# Which of the films with (11-20) faces has the target ionisation energy?

We look for a crystal with an ionisation energy of 4.559 eV, give or take 0.070 eV, among 13 films with (11-20) faces. The ionisation energy is computed for one candidate after another, with PBE in the unnamed code.

We already have the band gap for all candidates from earlier calculations. Here they are:

```
candidate           crystal structure             film  band gap (eV)
ZnCd3Te2Se2(11-20)               P3m1            4.4 Å            2.3
GaInBAs3(11-20)                  P3m1            3.9 Å            1.5
ZnBe3Te2S2(11-20)                 R3m            7.7 Å            2.2
GaAlN2(11-20)                    P3m1            6.3 Å            2.2
GaIn4Sb5(11-20)                   R3m            7.0 Å            0.3
KBrO3(11-20)                      R3m           15.1 Å            4.2
Si3PbC4(11-20)                   P3m1            8.1 Å            0.3
AlGaO3(11-20)                     R-3            4.9 Å            2.0
GaAlSb2(11-20)                    R3m           13.2 Å            0.7
ZnCdTeSe(11-20)                   R3m           15.3 Å            1.1
SiGe(11-20)                      P3m1  7.9 Å, H-capped            1.2
CdHgSeS(11-20)                   P3m1            8.6 Å            1.2
AlGaIn2P4(11-20)                 P3m1            8.1 Å            1.8
```

Among films with (11-20) faces, a larger band gap has mostly gone with a higher ionisation energy in earlier results. We use that to guide the choice.

First up is ZnCd3Te2Se2(11-20), with an ionisation energy of 5.742 eV. The value lies above the target, and GaAlSb2(11-20), whose band gap of 0.7 eV is smaller, is tried next. The result is 4.648 eV. Being too high, this points towards a smaller band gap. The candidate GaIn4Sb5(11-20), with a band gap of 0.3 eV, gives 4.604 eV. So this is the one, and no further candidates need checking.